Picking out one of the crystals of three elements by its band gap

Let's find which of 16 crystals of three elements reaches a band gap of 1.374 eV, within 0.100 eV. The band gap of each candidate comes from WC in PySCF, one at a time. One thing to keep in mind: the structures were relaxed beforehand with a different method, PBE. The table gives the mean atomic mass for each candidate, which we have already.

```
candidate,structure,mean atomic mass (u)
SiSnC2,P6_3mc,42.7
Ge2TeS,Cm,76.2
CsNaS,P4/nmm,62.7
TaNbP2,Pc,84.0
BaZrO3,cubic perovskite,55.3
SnSiO4,F-43m,35.1
Cs2SnCl6,Fm-3m,66.4
SiGe2Pb,P-4m2,95.1
HfVO4,P-4m2,48.9
ScAl3N4,Pm-3m,22.7
AlCuTe2,R-3m,86.4
Al3As2P,I-4m2,43.6
Ti3P2Te3,P-62m,73.5
AlIn3P4,Pmm2,61.9
TiCoGe,P-62m,59.8
TaNbC2,P-3m1,74.5
```

We can lean on what is known for crystals of three elements. There, those with a higher mean atomic mass have mostly shown a smaller band gap, and this guides the choice.

We start with TaNbC2, and its band gap comes out at 0.000 eV. Too low. We go to a lower mean atomic mass and take HfVO4, whose mean atomic mass is 48.9 u. That gives 0.000 eV. The value is below the target, so we move to ScAl3N4, with its lower mean atomic mass of 22.7 u. It gives 2.017 eV. Fitting a straight line through the last two results gives a mean atomic mass near 31.1 u. We pick SnSiO4, at 35.1 u, the nearest one left, and get 2.675 eV. The rule of thumb doesn't hold for SnSiO4: the result got further from the target, so other things matter besides the mean atomic mass. We're over the target, so the next candidate should have a higher mean atomic mass. Al3As2P has 43.6 u, and it comes out at 1.429 eV. Since the result is within the tolerance of the target value, this is the crystal we wanted.